We searched 13 crystals of space group C2/m for one with a Fermi velocity of 5.67 ×10⁵ m/s, within 0.10 ×10⁵ m/s, computing the Fermi velocity of each candidate in turn with PBE in SIESTA 5.4.2.

Earlier calculations provide the mean nearest-neighbour distance for the candidates, as summarised in the table.

```
candidate  mean nearest-neighbour distance (Å)
Se                                      2.7258
MnFe3                                   2.4378
GaAuS2                                  2.5135
InAuS2                                  2.6357
FeCo3                                   2.4805
CoPd2Rh                                 2.6877
FePd3                                   2.6858
MgZn                                    2.7737
CoRhIr2                                 2.6452
CoNi2Rh                                 2.5218
CoPt2Rh                                 2.6972
Te                                      3.1310
RhIr3                                   2.7197
```

The choice is guided by earlier results for crystals of space group C2/m, in which a larger mean nearest-neighbour distance mostly came with a higher Fermi velocity.

The first candidate is FeCo3, whose Fermi velocity comes out as 3.10 ×10⁵ m/s. Too low, so a larger mean nearest-neighbour distance was needed next. FePd3, with a mean nearest-neighbour distance of 2.6858 Å, yields 3.29 ×10⁵ m/s. This is too low, so we turned to a crystal with a larger mean nearest-neighbour distance: MgZn, whose mean nearest-neighbour distance is 2.7737 Å, gives 11.17 ×10⁵ m/s. A linear estimate from the last two results points to a mean nearest-neighbour distance of about 2.7123 Å. Among those left, RhIr3 (2.7197 Å) is closest, with a result of 5.42 ×10⁵ m/s. Joining the last two results by a straight line suggests a mean nearest-neighbour distance of roughly 2.7220 Å. The closest remaining candidate is Se, at 2.7258 Å, which yields 5.71 ×10⁵ m/s. This lies within the tolerance around the target of 5.67 ×10⁵ m/s, so this crystal is the one sought, found after five runs.